Task: among 17 crystals of space group I-4, find one with a minimum direct gap of 0.88 eV to within 0.10 eV. Candidates are calculated one after another with PBE in VASP.

Earlier calculations give the volume per atom for all candidates, collected in this table.

```
candidate   volume per atom (Å³)
AlGaAg2Te4                  31.5
Ga2CdSe4                    27.0
K2HgSiSe4                   31.4
ScTaSi2O8                    9.6
K2CdSiSe4                   31.2
BPS4                        19.6
Si9Ge                       20.7
K2ZnSiSe4                   29.2
Hf2VAlO8                    10.4
ZrTiSi2O8                    9.6
YMg4NbO8                    14.5
GaInAg2S4                   23.6
WSnS4                       33.3
MgTiCu2Te4                  29.3
ZrHfSiGeS8                  19.3
LiAlSi2N4                    9.8
ZrGeSn2O8                   11.3
```

Earlier work on crystals of space group I-4 suggests a rule of thumb: where the volume per atom is larger, the minimum direct gap is mostly smaller. We follow it here.

We started with BPS4. Its minimum direct gap comes out at 2.58 eV. Since the value exceeds the target, the next candidate is WSnS4, whose volume per atom is larger at 33.3 Å³. Its result is 0.93 eV. This one fits 0.88 eV within the tolerance, so the search ends here after two runs.